## Tuning the volume per atom of Al2O3 (R-3c) by share of Al replaced by Ga

Which share of Al replaced by Ga gives Al2O3 (R-3c) a volume per atom of 9.7 Å³, within 0.1 Å³? Runs with PBEsol in the unnamed code are used to find it. Runs are available only at 0, 25, 50, 75 and 100 %.

At 0 %, the first run gives 8.6 Å³. The starting setting was the most extreme one available. Its value fell short of the target. Settings on the far side do not exist, so the search moved the other way. With 25 %, the value is 8.8 Å³. The value moved toward the target but fell short. So the next run goes further, to 75 %. It gives 9.4 Å³. From a straight line through the last two runs, the target lies at about 100 %. At 100 %, the nearest setting, the result is 9.7 Å³. This value lies close enough to the target of 9.7 Å³. The search is complete.